### Progress report: share of Na replaced by K and the band gap of Na6MnCl8 (Fm-3m)

My target is a band gap of 2.461 eV for Na6MnCl8 (Fm-3m), with a tolerance of 0.005 eV. I vary the share of Na replaced by K and calculate each setting with PBEsol in SIESTA. Runs are possible only at 0, 33.3, 66.7, 83.3 and 100 %, so the answer has to come from these settings.

My first calculation was at 33.3 %. The result is 2.472 eV. The result lies above the target. To find out which way to go, I added a run at 83.3 %, with a result of 2.599 eV. Since the result moved away from the target, I reversed direction to 0 %. There the value is 2.459 eV. With 2.459 eV at 0 %, the target of 2.461 eV is met. In all I made three runs.

The table below lists all the runs I have described so far, in the order I made them.

| share replaced (%) | band gap (eV) |
|---|---|
| 33.3 | 2.472 |
| 83.3 | 2.599 |
| 0 | 2.459 |